# Screening mercury-doped crystals by maximum gap near the Fermi level

Which of 13 mercury-doped crystals has a maximum gap near the Fermi level of 0.344 eV, within 0.060 eV? We calculate the maximum gap near the Fermi level for one candidate at a time, with PBEsol in the unnamed code.

Earlier work gives us the distance to the site's neighbours for all candidates. The table collects them.

```
candidate,crystal structure,defect,mean distance to neighbours (Å)
LiGeBO4,I-4,"Hg-doped, −1.2% biaxial strain in the (001) plane, cell of 56 atoms",2.28
ZnAg2SiS4,Pc,"Hg-doped, cell of 32 atoms",2.52
Cd2Si2As3P,C2,"Hg-doped, cell of 32 atoms",2.61
ScGaIn2O6,R3,"Hg-doped, cell of 40 atoms",2.31
GaCuS2,I-42d,"Hg-doped, cell of 32 atoms",2.54
BeCdGe2P4,I-4,"Hg-doped, cell of 40 atoms",2.48
CdSe,zinc blende,"Hg-doped, cell of 32 atoms",2.65
Ga3AlAs4,P-4m2,"Hg-doped, +1% biaxial strain in the (001) plane, cell of 32 atoms",2.59
Al3In2As5,Imm2,"Hg-doped, cell of 30 atoms",2.60
GaInSe2,–,"Hg-doped, sheet, cell of 32 atoms",2.73
InTe,–,"Hg-doped, sheet, cell of 36 atoms",2.80
ZnS,P6_3mc,"Hg-doped, cell of 32 atoms",2.49
CdSiAs2,I-42d,"Hg-doped, cell of 40 atoms",2.63
```

For mercury-doped crystals, earlier results link the two properties: when the distance to the site's neighbours is larger, the maximum gap near the Fermi level is mostly smaller. We choose candidates with this in mind. Candidate one is Hg-doped BeCdGe2P4. The calculation gives 0.864 eV. Above the target. Next comes Hg-doped Ga3AlAs4, with a larger distance to the site's neighbours of 2.59 Å. It gives 0.377 eV. So this crystal is the one we want. The search ends.